The task is to find, among 10 crystals of three elements, a crystal with a minimum direct gap of 4.375 eV, within 0.070 eV. Candidates are calculated one after another with HSE06+D3(BJ)-ATM in the unnamed code. The crystal structures had been relaxed with PBE+D3(BJ) before these calculations.

The table below lists the candidates together with their mean atomic mass, which is already known.

```
candidate  structure  mean atomic mass (u)
Ga2SeS         P-3m1                  62.6
NbBiC2        P6_3mc                  81.5
Sn4Se3S5          Pm                  72.7
In2SeS         P-3m1                  85.2
ZnIn2S4       P6_3mc                  60.5
AlB3N4          Imm2                  14.4
WMoSe4          Pmmn                  99.3
ZnSnO2          P4mm                  54.0
W4MoS10           Cm                  76.8
Al2SeS         P-3m1                  41.2
```

For crystals of three elements, earlier results indicate that a higher mean atomic mass mostly goes with a smaller minimum direct gap, and the choice of candidates is guided by this. The first candidate is NbBiC2, and its minimum direct gap comes out as 1.448 eV. The result falls short of the target. The next candidate therefore has a lower mean atomic mass: AlB3N4 (14.4 u), which gives 4.424 eV. This agrees with the target of 4.375 eV within the tolerance, which identifies the crystal sought after two runs.